The question is at which isotropic strain the energy above the undeformed crystal of CuScO2 (P6_3/mmc) reaches 46 meV/atom. A tolerance of 2 meV/atom is allowed. Calculations with PBEsol in the unnamed code answer it. Only the following settings can be computed: +0.75, +1.5, +2.25 and +3 %.

First run: at +0.75 %, the value is 3 meV/atom. The value so far is too low. We know that the energy rises as the crystal is deformed further. The next setting is therefore +2.25 %. It gives 26 meV/atom. The step helped, but not enough. We continue to +3 %. This gives 45 meV/atom. The result is close enough to 46 meV/atom. No further run is needed.